One at a time, candidates from 15 crystals that contain aluminium are calculated with PET-OMat-S in UPET, until one shows a longitudinal speed of sound of 5.04 km/s within 0.20 km/s.

For each candidate, the mean nearest-neighbour distance is already known from earlier calculations:

| candidate | structure | mean nearest-neighbour distance (Å) |
|---|---|---|
| AlFeBi2O6 | R-3 | 2.045 |
| NbAlRhRu | P4mm | 2.638 |
| Al4InSb5 | R3m | 2.710 |
| Al4Co3Rh | Im-3m | 2.509 |
| AlGaInTe2S2 | Pm | 2.536 |
| Sc2AlIn2N5 | C2/m | 2.191 |
| Nb3AlAgMo3 | Pmm2 | 2.580 |
| Sc3AlInN5 | R3m | 2.219 |
| Al4Co2AgRu | I4/mmm | 2.500 |
| Al5AgWMo | P4/mmm | 2.745 |
| Al2Se3 | R-3c | 2.551 |
| Al8Co3Ni | Pm-3m | 2.448 |
| Al2TeS | P4/mmm | 2.791 |
| AlIn3Pt2 | Cmmm | 2.677 |
| AlGa5N6 | Cm | 1.945 |

In earlier results for crystals that contain aluminium, mean nearest-neighbour distance and longitudinal speed of sound have mostly moved in opposite directions, a larger mean nearest-neighbour distance going with a lower longitudinal speed of sound. This helps decide which candidate to try.

Starting with Al4InSb5, the longitudinal speed of sound comes out at 4.22 km/s. Since the value is too low, the search turns to a smaller mean nearest-neighbour distance, choosing Al2Se3 (2.551 Å). It gives 5.22 km/s. This is the crystal the search was looking for, found after two runs.